Using PBE+D3(BJ) in GPAW 26.7.0, we search for the pressure at which the minimum optical phonon frequency of WMoTe2S2 (P-6m2) comes to 36 cm⁻¹, allowing a deviation of 1 cm⁻¹. We can run the calculation only at 0, 2, 4 and 6 GPa.

The first run, at 6 GPa, gives 45 cm⁻¹.

With the first run at the outermost setting and its value too high, all remaining settings lie on a single side. The calculation therefore continues with 4 GPa, which yields 41 cm⁻¹.

A straight line through the two latest runs meets the target near 1.5 GPa. The closest setting on offer is 2 GPa. It returns 36 cm⁻¹.

After three runs, the setting 2 GPa yields 36 cm⁻¹ and so meets the target.